On the minimum direct gap of crystals that contain cadmium and the choice of a crystal with a set value

To find which of 13 crystals that contain cadmium reaches a minimum direct gap of 0.654 eV to within 0.070 eV, candidates were calculated in turn using LDA as implemented in Quantum ESPRESSO 7.5. Before the calculations, the structures were relaxed with PBEsol.

The following table lists the candidates with their previously known mean atomic masses.

```
candidate   structure  mean atomic mass (u)
Zn3CdHgS5         R3m                 66.94
Cd4Te3S          Pmm2                108.06
ZnCd3Se4        P-43m                 89.81
Zn2BeCd3S6       P3m1                 55.78
SrCd2P2         P-3m1                 74.88
MgZn2Cd3S6       P3m1                 57.05
CdCO3            R-3c                 34.48
Mg4CdS5           R3m                 36.99
ZnCdSe2           R3m                 83.93
Cd2SeS           P3m1                 83.96
Cd2SeS          P-4m2                 83.96
RbYCdN2          P222                 62.96
Cd5Te4Se          I-4                115.14
```

Earlier results for crystals that contain cadmium show that those with a higher mean atomic mass mostly have a smaller minimum direct gap, and this trend guided the choice.

Starting with Zn2BeCd3S6, the calculation gives a minimum direct gap of 1.254 eV. The result lies above the target, and the search moves to a higher mean atomic mass. For SrCd2P2 (74.88 u) the calculation yields 0.655 eV. This crystal is therefore the one that was sought, and the search ended there.